# Determination of the pressure at which ZnSiN2 (R3m) attains a specified mean nearest-neighbour distance

Calculations with PBE+D3(BJ) in VASP 6.6.1 are used to establish the pressure that gives ZnSiN2 (R3m) a mean nearest-neighbour distance of 1.773 Å, to within 0.001 Å. Calculations are available only at the settings 0, 3, 6 and 9 GPa.

A first calculation is made at 0 GPa, with the result 1.779 Å. Because pressure usually brings the atoms closer together, a value that is too high indicates on which side the search should continue. Accordingly, 6 GPa is tried next, and 1.766 Å is obtained.

From a straight line through the two latest points, the target is expected at about 2.8 GPa. A run at 3 GPa, the nearest possible setting, gives 1.773 Å. With this result inside the tolerance, the search is complete after three runs.